### Finding the strain along [010] under uniaxial stress that gives CaCl2 (Pnnm) a chosen band gap

For CaCl2 (Pnnm), a band gap of 5.33 eV is targeted, with a tolerance of 0.01 eV. The strain along [010] under uniaxial stress is varied, and each setting is calculated with PBE in SIESTA. The available runs cover the settings -1.5, 0, +1.5 and +3 %. No other setting can be run.

At 0 %, the result is 5.45 eV. The result lies above the target. To find the direction, a second run follows at +1.5 %, giving 5.39 eV. A linear estimate puts the target at roughly +3.0 %. The nearest setting, +3 %, gives 5.33 eV. The target was 5.33 eV, and this result lies within the tolerance. The search therefore ends.